Searching films with (311) faces for a given surface energy

Among 11 films with (311) faces, one with a surface energy of 0.8 J/m² is sought, within 0.1 J/m². The surface energy comes from PBEsol runs in VASP, one candidate after the other.

Below is the mean nearest-neighbour distance for each candidate, as found in earlier calculations.

| candidate | crystal structure | film | mean nearest-neighbour distance (Å) |
|---|---|---|---|
| Ni(311) | fcc | 9.4 Å | 2.3929 |
| Al2Pd(311) | antifluorite | 7.1 Å | 2.4804 |
| Mg(311) | fcc | 6.8 Å | 3.0867 |
| Al(311) | fcc | 6.1 Å | 2.7966 |
| Co(311) | fcc | 10.4 Å | 2.3866 |
| NiCu2(311) | fluorite | 11.4 Å | 2.3101 |
| Sr(311) | bcc | 8.0 Å | 3.9608 |
| NiSi2(311) | fluorite | 8.1 Å | 2.2886 |
| Cu(311) | fcc | 10.7 Å | 2.4732 |
| Na2Te(311) | antifluorite | 8.7 Å | 2.9336 |
| Li2Te(311) | antifluorite | 11.8 Å | 2.6669 |

Earlier results for films with (311) faces show that those with a larger mean nearest-neighbour distance mostly have a lower surface energy. This guides the choice of candidate. First: Al(311). Result: 1.1 J/m². Above the target. Mg(311) has a larger mean nearest-neighbour distance, 3.0867 Å, and gives 0.8 J/m². A match. Search finished after two runs.